We seek, among 16 crystals of space group I-4, a crystal whose minimum direct gap equals 3.9 eV to within 0.2 eV, calculating the minimum direct gap of each candidate in turn with CP2K using PBE. Structural relaxation preceded the calculations and was performed with PBEsol.

For all candidates the mean atomic mass is available in advance, as the following table shows.

| candidate | mean atomic mass (u) |
|---|---|
| Lu2NbVO8 | 52 |
| LiAuRe2O8 | 59 |
| HfSiSn2O8 | 48 |
| Cu2ZnSnS4 | 55 |
| ScHf2TaO8 | 59 |
| AlPO4 | 20 |
| LiIn2CuSe4 | 77 |
| Si5GeN8 | 23 |
| Zr2HfTiO8 | 45 |
| AlGa4P5 | 46 |
| CaCdMo2O8 | 39 |
| LiIn2AuSe4 | 94 |
| LiGeBO4 | 22 |
| BaCaTiSnO6 | 44 |
| CuAuRe2O8 | 63 |
| LiIn2AgSe4 | 83 |

Earlier results for crystals of space group I-4 show that those with a higher mean atomic mass mostly have a smaller minimum direct gap, and this trend guided the choice of candidates.

CaCdMo2O8 is taken as the first candidate and yields 2.7 eV.

Too low a result leads next to Si5GeN8, whose mean atomic mass of 23 u is lower, and the calculation gives 3.9 eV.

As this result meets the target within the tolerance, this crystal is the one being looked for, and the search was complete after two runs.